At which share of Mn replaced by Re does the lattice parameter a of Mn2Al (I4/mmm) come to 4.154 Å, within 0.010 Å? This is determined with r2SCAN in VASP 6.6.1. Calculations are available for 0, 25, 50, 75 and 100 % only.

The search is started at 25 %, which gives 4.009 Å. Too low a value is obtained, so a second run is made at 0 % to establish the direction. The result is 3.925 Å. Linear estimation from the last two results gives about 68 %. At 75 %, the nearest setting available, 4.160 Å is obtained. This is within the tolerance, and the search is ended.

For reference, the runs are collected below in chronological order.

| share replaced (%) | a (Å) |
|---|---|
| 25 | 4.009 |
| 0 | 3.925 |
| 75 | 4.160 |